For Nb3CN2 (P-6m2), the thickness of a film with (11-20) faces yielding a mean nearest-neighbour distance of 2.1170 Å to within 0.0020 Å is sought. MACE-MPA-0 calculations with MACE 0.3.16 are used for this purpose. Only the settings 4.5, 6, 7.5 and 9 Å were accessible to the calculations.

An initial run at 7.5 Å yields 2.1447 Å. The result is too high. Since a single run does not indicate which direction to take, a further calculation at 4.5 Å is made, yielding 2.1113 Å. A setting between 4.5 Å and 7.5 Å, where the target is bracketed, is tried next: at 6 Å, 2.1158 Å is obtained. The target of 2.1170 Å is thus met within the tolerance, and no further runs were required.